At what biaxial strain in the (001) plane does the density of Ti5NbN6 (C2/m) come to 6.00 g/cm³, within 0.01 g/cm³? To answer this, we ran calculations with CHGNet 0.3.0 in the chgnet package at a sequence of settings. Only the settings -3, -1.5, 0, +1.5 and +3 % were available for runs, and no values between them have been computed.

At 0 %, the first calculation returned 5.86 g/cm³. The value obtained so far was too low, and since stretching a crystal usually lowers its density, the search moved to -1.5 %, which gave 5.92 g/cm³. Drawing a straight line through the two most recent results puts the target near -3.5 %. We therefore chose -3 %, which is as close as the settings allow, and found 5.99 g/cm³. This lies within the tolerance, so the search ended here after three runs.

The table below lists all runs described so far, in the order in which they were made.

<table>
<tr><th>strain (%)</th><th>density (g/cm³)</th></tr>
<tr><td>0</td><td>5.86</td></tr>
<tr><td>-1.5</td><td>5.92</td></tr>
<tr><td>-3</td><td>5.99</td></tr>
</table>